## Screening crystals of space group R-3m for a set value of minimum optical phonon frequency

This search runs through 10 crystals of space group R-3m to find a minimum optical phonon frequency of 88.75 cm⁻¹, allowing 3.00 cm⁻¹. Calculations with PBEsol in VASP 6.6.1 are done for one crystal at a time. Values of the bulk modulus from earlier calculations are given below for all candidates.

| candidate | bulk modulus (GPa) |
|---|---|
| Na4HgAs2 | 22.15 |
| MgZnSe2 | 72.94 |
| AgBiO2 | 97.72 |
| Ni3O2 | 100.94 |
| Li4BrN | 40.43 |
| Mg3ZnO4 | 167.00 |
| NiRuSi4 | 165.80 |
| ScInS2 | 54.46 |
| YAgS2 | 77.91 |
| LaTlSe2 | 40.50 |

Earlier results for crystals of space group R-3m show that those with a higher bulk modulus mostly have a higher minimum optical phonon frequency. This guides the choice.

For the first candidate, AgBiO2, the calculated minimum optical phonon frequency is 47.42 cm⁻¹.

Since the value is too low, the search moves to a higher bulk modulus. NiRuSi4, with 165.80 GPa, gives 90.31 cm⁻¹.

This is the crystal sought. The search ends after two runs.